The aim is to find, among 10 crystals of space group Cmmm that contain manganese, one with a Fermi velocity of 2.2 ×10⁵ m/s to within 0.1 ×10⁵ m/s. Candidates are calculated one after another using PBE in VASP. Listed below is the mean atomic mass of each candidate, known before the search.

| candidate | mean atomic mass (u) |
|---|---|
| NbMn | 73.9 |
| TaMn | 117.9 |
| MnW | 119.4 |
| MnRu3 | 89.5 |
| MnFe3 | 55.6 |
| MnCo3 | 57.9 |
| V3Mn | 51.9 |
| Ti3Mn | 49.6 |
| MnMo | 75.4 |
| MnRu | 78.0 |

Earlier results for crystals of space group Cmmm that contain manganese show that those with a higher mean atomic mass mostly have a higher Fermi velocity, and this guides the choice. Calculation begins with MnMo, which gives 4.3 ×10⁵ m/s. This is too high, so a crystal with a lower mean atomic mass comes next: Ti3Mn, whose mean atomic mass is 49.6 u. It gives 2.2 ×10⁵ m/s. Since its value falls within the tolerance, this crystal is the one sought.